## In-plane stress of Zn5Te3Se2 (R3m) as a function of biaxial strain in the (10-10) plane

At which biaxial strain in the (10-10) plane does Zn5Te3Se2 (R3m) attain an in-plane stress of -1.2 GPa, within a tolerance of 0.2 GPa? Calculations with Stillinger-Weber in LAMMPS are used to answer this. Calculations are available only at the following settings: -2, -1, +1 and +2 %.

Starting at +2 %, the value obtained is 2.0 GPa. At this stage the result is too high. It is known that more stretching needs more tensile stress. The search therefore moves to +1 %, where the calculated value is 1.1 GPa. From the last two points, a linear estimate puts the target at roughly -1.6 %. Using -2 %, the nearest available setting, the calculation gives -2.5 GPa. The straight line through the two latest results crosses the target at about -0.9 %. Accordingly, the next run is made at -1 %, the closest available setting. It gives -1.2 GPa. This result is within the tolerance, and the search ends after four runs.